For Sc2P3H3O9 (P6_3/m) we search for the biaxial strain in the (0001) plane that gives a strain normal to the plane of 0.331 % within 0.030 %. Each run is a PBE calculation in the unnamed plane-wave code. The setup allows runs at -1.5, -0.75, +0.75 and +1.5 % and at nothing in between.

A first calculation at +1.5 % yields -0.302 %. The value so far is too low. Since a crystal that is stretched in a plane usually gets thinner across it, the next setting to try is -0.75 %, which gives 0.161 %.

Fitting a straight line to the last two runs gives an estimate of about -1.58 %. We take -1.5 %, as close as we can get, and obtain 0.329 %. This is within the tolerance, and the search is complete after three runs.

Below is the full list of runs, in the same order as they were made.

| strain (%) | normal strain (%) |
|---|---|
| 1.5 | -0.302 |
| -0.75 | 0.161 |
| -1.5 | 0.329 |